Search among crystals that contain lead for a chosen longitudinal speed of sound

This section describes a search among 9 crystals that contain lead for a longitudinal speed of sound of 2.184 km/s, within a tolerance of 0.100 km/s. Each candidate was calculated in turn with SevenNet-l3i5 as implemented in SevenNet.

For each candidate, the mean nearest-neighbour distance is already known from earlier calculations, as listed below.

```
candidate   structure  mean nearest-neighbour distance (Å)
Si5Ge6Pb           Cm                               2.4470
BaSn2PbO6      P4/mmm                               2.2451
CaPb3      Cu3Au type                               3.5200
TaPb2BiS6        C2/m                               2.5721
TiSnPb2O6        Amm2                               2.0433
PtPb2            P31m                               2.8498
NbRuPb2O6      P4/mmm                               2.1572
PbSbAsO6        P-31c                               1.9777
TiSnPb2O6        P4mm                               2.0734
```

For crystals that contain lead, earlier results indicate that the longitudinal speed of sound is mostly lower where the mean nearest-neighbour distance is larger. The choice of candidates follows this trend.

The search begins with BaSn2PbO6. Its longitudinal speed of sound is 5.677 km/s.

Since the result is too high, we moved to a larger mean nearest-neighbour distance and calculated CaPb3 (3.5200 Å), obtaining 2.245 km/s.

This crystal is the one we were looking for, and the search ends here.